Among 12 crystals of space group Amm2, the search looks for a shear modulus of 20.5 GPa, allowing 2.0 GPa. Each candidate is calculated separately with SevenNet-l3i5+D3(BJ) in SevenNet 0.13.0.

Each candidate has a formation energy from earlier calculations. These are listed below.

| candidate | formation energy (eV/atom) |
|---|---|
| SrTi2PbO6 | -2.801 |
| Ca8Bi3AsO2 | -1.635 |
| Al4SbAs2P | -0.338 |
| Ba3HfTi2O9 | -3.278 |
| Ca8BiAs3O2 | -1.729 |
| Rb2KTa3B2O12 | -2.671 |
| In4SbAs2P | -0.129 |
| RbHf2AlS5O | -1.637 |
| AlGaB2N4 | -0.878 |
| RbK2Ta3B2O12 | -2.680 |
| Sr2ZrTiO6 | -3.240 |
| Ga4SbAs2P | -0.253 |

Among crystals of space group Amm2, a higher formation energy has mostly gone with a lower shear modulus in earlier results. The search uses this as a guide. Run 1: RbHf2AlS5O, with a shear modulus of 33.5 GPa. Too high. A crystal with a higher formation energy is chosen, AlGaB2N4 (-0.878 eV/atom), and gives 158.7 GPa. AlGaB2N4 moved the value away from the target. The formation energy is therefore not the only factor, and the search continues. Since the value is above the target, the search moves to a higher formation energy. In4SbAs2P, at -0.129 eV/atom, yields 19.3 GPa. This matches 20.5 GPa within the tolerance. The search ends here.